**Adjusting pressure to reach a chosen mean nearest-neighbour distance for FeNi5 (P-3m1)**

Runs with EAM in LAMMPS are used to pin down the pressure at which the mean nearest-neighbour distance of FeNi5 (P-3m1) equals 2.454 Å, to within 0.001 Å. Worth bearing in mind that runs are limited to 0, 2, 4, 6 and 8 GPa.

A first calculation at 4 GPa comes out at 2.448 Å. Because pressure usually brings the atoms closer together, and the current value is too low, 2 GPa is the setting to try next. It gives 2.454 Å. This meets the target of 2.454 Å to within the tolerance, and the search ends.